## The elastic constant C13 across crystals of space group P3m1: a search for one value

Which of 15 crystals of space group P3m1 has an elastic constant C13 of 88.9 GPa, within 3.0 GPa? We calculate the elastic constant C13 with PBEsol in VASP 6.6.1, one candidate at a time.

Previous calculations supply the volume per atom for all candidates, which the table shows.

```
candidate,volume per atom (Å³)
Al5BAs6,21.4
Al2InN3,12.1
Mg3SbP,22.5
MgSiAs2,23.9
MgZn3Te2Se2,26.2
FeCoNi,10.6
ScCuS2,17.6
MgCd3TeSe3,29.4
LuAlP2,24.3
ScAlGaN3,9.7
Ge2SnTe2Se,26.3
AlGa3SbP3,22.2
YScIn2N4,15.5
MgBeCd2Te4,30.9
Mg3TeSeS,27.1
```

Among crystals of space group P3m1, a larger volume per atom mostly goes with a lower elastic constant C13, according to earlier results. This guides our next pick. For MgBeCd2Te4, our first candidate, the elastic constant C13 is 28.9 GPa. That is too low, so we turn to a crystal with a smaller volume per atom: ScCuS2, with 17.6 Å³. It gives 62.4 GPa. The result falls short, so we pick Al2InN3, whose volume per atom is smaller at 12.1 Å³. We obtain 88.2 GPa. The result lies within the tolerance of the target, which makes this the crystal we seek.